The task is to find the pressure at which Ba2TiNbO6 (P4/mmm) has a mean nearest-neighbour distance of 2.1688 Å, within 0.0020 Å. The runs use MACE-MPA-0 in MACE. Only the following settings are available: 0, 2.5, 5, 7.5 and 10 GPa.

The search begins at 0 GPa, with a result of 2.2014 Å. Because pressure usually brings the atoms closer together and the current value is too high, the next setting to try is 2.5 GPa. This yields 2.1890 Å. From the last two runs, a straight line puts the target at about 6.6 GPa. At 7.5 GPa the value is 2.1680 Å. The target was 2.1688 Å. This result is within the tolerance, so the search ends.

The table lists all runs described above, in the order they were made.

| pressure (GPa) | mean nearest-neighbour distance (Å) |
|---|---|
| 0 | 2.2014 |
| 2.5 | 2.1890 |
| 7.5 | 2.1680 |